### Searching among crystals of space group P4/mmm that contain selenium for a prescribed formation energy

Among 8 crystals of space group P4/mmm that contain selenium, we seek one whose formation energy is -0.4349 eV/atom within 0.0200 eV/atom, calculating candidates one by one with WC in SIESTA.

From earlier work, the volume per atom is available for each of the candidates, and is collected in the following table.

| candidate | volume per atom (Å³) |
|---|---|
| Pb4Te2SeS | 30.82 |
| BaCa2PbSe | 36.58 |
| Zn2TeSe | 21.05 |
| Pb2TeSe | 31.55 |
| CaCuSe2 | 22.14 |
| K2TaNbSe6 | 26.14 |
| LiPSe2 | 18.20 |
| Cd2TeSe | 24.97 |

Among crystals of space group P4/mmm that contain selenium, a larger volume per atom has generally gone together with a lower formation energy in earlier results. The search makes use of this. For Pb4Te2SeS, the first crystal calculated, the formation energy is -0.4578 eV/atom. As the result falls short of the target, the next candidate should have a smaller volume per atom. K2TaNbSe6, with 26.14 Å³, yields -0.8345 eV/atom. With K2TaNbSe6, the value has moved in the wrong direction, so factors other than the volume per atom must play a part. The search goes on. To raise the result, a candidate with a smaller volume per atom is needed, and LiPSe2 (18.20 Å³) is calculated next, giving -0.4384 eV/atom. This crystal therefore meets the requirement, and the search is complete.